The strain along [001] under uniaxial stress at which CoNi3O4 (Cmmm) reaches a chosen density

For CoNi3O4 (Cmmm), the aim was to find the strain along [001] under uniaxial stress at which the density reaches 6.658 g/cm³, to within 0.005 g/cm³. The calculations were made with rigid-ion Morse in LAMMPS. The calculations can only be carried out at 0, +1, +2 and +3 %, so the answer is limited to these settings.

The first run, at +2 %, gave 6.623 g/cm³. With the result too low, I relied on the fact that stretching a crystal usually lowers its density. That points towards 0 %, which gave 6.691 g/cm³. A linear estimate from the last two runs places the target at about +1.0 %. I ran the nearest available setting, +1 %, and obtained 6.658 g/cm³. As this is within the tolerance, no further runs were needed. The search took three runs in total.